The pressure at which the volume per atom of Nb2PbBi2O9 (I4/mmm) reaches 12.187 Å³, within 0.070 Å³, was sought by calculations at the PBE+D3(BJ) level with VASP. Runs are available at 0, 4, 8 and 16 GPa only.

The starting point was 0 GPa, for which 13.575 Å³ was found. A value that is too high has been obtained up to this point. Since pressure lowers the volume per atom, the setting 4 GPa is selected next, and the result is 13.139 Å³. The last two results, joined by a straight line, place the target at about 12.7 GPa. At 16 GPa, the nearest setting available, 12.166 Å³ was obtained. The target of 12.187 Å³ is thus met within the tolerance, and the search is ended after three runs.